At which biaxial strain in the (0001) plane does the density of Zr2HfTi2N5 (R-3m) come to 8.03 g/cm³, to within 0.01 g/cm³? Calculations with SevenNet-l3i5 in SevenNet are used to find out. Calculations are available only at the following settings: -2.4, -1.6, -0.8 and 0 %.

A first calculation at -0.8 % yields 7.89 g/cm³. So far the value is too low. It is known that stretching a crystal usually lowers its density. The next setting is therefore -1.6 %, which gives 7.96 g/cm³. A straight line through the last two points meets the target at about -2.40 %, so the next run is at -2.4 %, the nearest available setting. It gives 8.03 g/cm³. This is within the tolerance, and the search ends.